### Finding the shear strain between [1-100] and [0001] that sets the mean nearest-neighbour distance of Ti6Si2B (P-62m)

For Ti6Si2B (P-62m) we seek the shear strain between [1-100] and [0001] that brings its mean nearest-neighbour distance to 2.500 Å, allowing a tolerance of 0.002 Å. The calculations are run with PBE in the unnamed code. We are restricted to the settings 0, +1.5, +3 and +4.5 %, since runs are possible at these and at no others.

The first run, at +4.5 %, gives 2.470 Å. With the first run made at a limit of the range and its value too low, settings on only one side are left for consideration. +1.5 % is selected next. The result is 2.494 Å.

We moved in the right direction but fell short, and the next run is therefore at 0 %. It yields 2.503 Å. The target of 2.500 Å lies between the results for 0 % and +1.5 %, which are neighbouring settings, but neither result is within the tolerance. The closer of the two is 0 %, with 2.503 Å. A straight line between the two results reaches the target at about +0.5 %.

For reference, the following table gathers every run made in this exercise, in the order performed.

| strain (%) | mean nearest-neighbour distance (Å) |
|---|---|
| 4.5 | 2.470 |
| 1.5 | 2.494 |
| 0 | 2.503 |